# Solution: choosing among crystals of space group I-42d by band gap

Using GLLB-SC in GPAW, we calculate the band gap of 14 crystals of space group I-42d one by one until we find a band gap of 12.053 eV within 0.200 eV. Keep in mind that the geometries come from a PBEsol relaxation carried out beforehand. For each candidate we already have the mean atomic mass, which is shown here.

```json
[
  {"candidate": "CdSiAs2", "mean atomic mass (u)": 72.58},
  {"candidate": "NaPN2", "mean atomic mass (u)": 20.49},
  {"candidate": "MgSiAs2", "mean atomic mass (u)": 50.56},
  {"candidate": "MgGeAs2", "mean atomic mass (u)": 61.69},
  {"candidate": "ZnSiP2", "mean atomic mass (u)": 38.85},
  {"candidate": "MgGeN2", "mean atomic mass (u)": 31.24},
  {"candidate": "AlCuS2", "mean atomic mass (u)": 38.66},
  {"candidate": "AlAgTe2", "mean atomic mass (u)": 97.51},
  {"candidate": "ZnCl2", "mean atomic mass (u)": 45.43},
  {"candidate": "CuBS2", "mean atomic mass (u)": 34.62},
  {"candidate": "MgGeP2", "mean atomic mass (u)": 39.72},
  {"candidate": "ZnSiAs2", "mean atomic mass (u)": 60.83},
  {"candidate": "LiBO2", "mean atomic mass (u)": 12.44},
  {"candidate": "SiSe2", "mean atomic mass (u)": 62.01}
]
```

In earlier work on crystals of space group I-42d, crystals with a higher mean atomic mass mostly had a smaller band gap. We rely on this trend, within crystals of space group I-42d, to pick the next candidate.

The first candidate is MgSiAs2, and its band gap comes out as 2.163 eV. The result is below target, so LiBO2, with a lower mean atomic mass of 12.44 u, is next. It gives 12.096 eV. This crystal matches the target of 12.053 eV, and the search ends after two runs.